The question here is which of 14 crystals that contain cobalt has a bulk modulus of 65.9 GPa, within 6.0 GPa. The bulk modulus is calculated with PET-OMat-S in UPET 0.3.1, one candidate at a time.

Here is the volume per atom of each candidate, as known from earlier calculations:

| candidate | structure | volume per atom (Å³) |
|---|---|---|
| MnCo3 | Pmm2 | 10.8 |
| Co2ReMoP2 | Pmn2_1 | 12.0 |
| Al3CoPtIr | P4mm | 13.4 |
| InCoAgSb | Pmn2_1 | 20.3 |
| Mn2Al3Co | P4/mmm | 12.7 |
| CoNiB2 | Pmn2_1 | 7.9 |
| NbCo2 | cubic Laves | 12.6 |
| FeCoNi2Pt4 | Pmmm | 13.2 |
| CoAgGe2 | Pmc2_1 | 16.0 |
| Al2Co | Fddd | 14.0 |
| MnFe3Co2Pd2 | P4mm | 12.9 |
| TaCoCu | Imma | 13.2 |
| Al2Co4Si3Ge | Cm | 12.8 |
| Co3Ni4Pd | P2/m | 11.4 |

Earlier results for crystals that contain cobalt show that those with a larger volume per atom mostly have a lower bulk modulus, so I used that to guide the choice.

I started with Al2Co4Si3Ge, which gave 160.9 GPa.

The result lies above the target. The next candidate was CoAgGe2, with a larger volume per atom of 16.0 Å³, and it gave 93.0 GPa.

Too high, so the search moved to a larger volume per atom. The next candidate, InCoAgSb with 20.3 Å³, gave 66.2 GPa.

That matches the target of 65.9 GPa within the tolerance, so this is the crystal I was looking for. It took three runs to find it.